Matching a target mean nearest-neighbour distance in Ta2Al3C4 (P6_3/mmc) by varying the biaxial strain in the (11-20) plane

The mean nearest-neighbour distance of Ta2Al3C4 (P6_3/mmc) is to be brought to 2.0451 Å, within 0.0009 Å. The required biaxial strain in the (11-20) plane is found by runs with MACE-MPA-0, done in MACE 0.3.16. Available settings: -2, -1, 0, +1 and +2 %. No other settings can be run.

The first run is made at -1 %. It gives 2.0326 Å. 0 % is chosen next. The reason is that the current value is too low and stretching a crystal usually moves its atoms apart. The run at 0 % gives 2.0433 Å. The step went the right way. It fell short, so +1 % is taken next. It gives 2.0455 Å. This is within the tolerance, and the search ends.